Biaxial strain in the (0001) plane as a control on the density of Si5SnC6 (P3m1)

We ask at which biaxial strain in the (0001) plane the density of Si5SnC6 (P3m1) reaches 3.852 g/cm³, within 0.020 g/cm³, and answer with MACE-MPA-0 calculations in MACE. Runs are available at -2.4, -1.2, 0, +1.2 and +2.4 % and at no other setting, so the answer must be one of these.

At 0 %, our first run yields 4.007 g/cm³.
The last value is too high, and stretching a crystal usually lowers its density. So we step to +1.2 %, where the calculation returns 3.929 g/cm³.
A straight line through the last two runs reaches the target at about +2.4 %. The nearest available setting is +2.4 %, which gives 3.852 g/cm³.
The result matches 3.852 g/cm³ within the tolerance, which ends the search.